The question was at which biaxial strain in the (001) plane the band gap of NaMnO2 (P-1) reached 1.223 eV, within 0.010 eV. It was answered with PBEsol calculations in VASP. Runs were available for -3, -2, -1 and 0 %, and only for these.

The search began at 0 %, which gave 1.298 eV. With the first run at the end of the range and its value too high, only one direction was left to search. The run at −1 % followed and returned 1.220 eV. This was within the tolerance, and the search ended after two runs. Interpolation between the runs put exactly 1.223 eV at about −0.96 %.